# Biaxial strain in the (10-10) plane required for a target mean nearest-neighbour distance of Ti3TaAl2C2 (P3m1)

At which biaxial strain in the (10-10) plane does the mean nearest-neighbour distance of Ti3TaAl2C2 (P3m1) reach 2.2799 Å, within 0.0010 Å? Calculations with PBEsol in Quantum ESPRESSO answer this. The accessible settings are limited to -0.75, 0, +0.75 and +1.5 %.

Starting at 0 % gives 2.2912 Å.

The current value is too high. It is known that stretching a crystal usually moves its atoms apart, so the search moves to -0.75 % and obtains 2.2801 Å. The result is within the tolerance, so the search stops here, after two runs.